Target: a volume per atom of 10.218 Å³ for MoN (P6_3/mmc), within 0.020 Å³. Setting: biaxial strain in the (0001) plane. Method: r2SCAN in the unnamed code. Calculations are available only at -0.8, 0, +0.8 and +1.6 %.

The search begins at 0 %, with a result of 9.987 Å³. The value so far is too low. Since stretching a crystal usually gives it more volume, the next run uses +0.8 %. It gives 10.102 Å³.

Drawing a straight line through the last two results points to about +1.61 %. At the nearest setting, +1.6 %, the result is 10.218 Å³. This value is close enough to 10.218 Å³. The search is complete after three runs.